The task is to find the share of Zr replaced by Ti at which ZrH2 (I4/mmm) has a density of 5.83 g/cm³, within 0.09 g/cm³. Calculations with PBEsol, run in Quantum ESPRESSO, provide the answer. The available runs cover 0, 25, 50, 75 and 100 % and nothing in between.

The search opens at 75 %, where the result is 4.50 g/cm³. The value is below the target. One point gives no direction, so we try 100 % next and get 3.97 g/cm³.

That was the wrong direction, so the next run is at 50 %, on the other side. It gives 4.97 g/cm³. The last two results, joined by a straight line, suggest about 7 %. At 0 %, the nearest setting on offer, the value is 5.78 g/cm³. This result falls inside the tolerance, and the search stops here.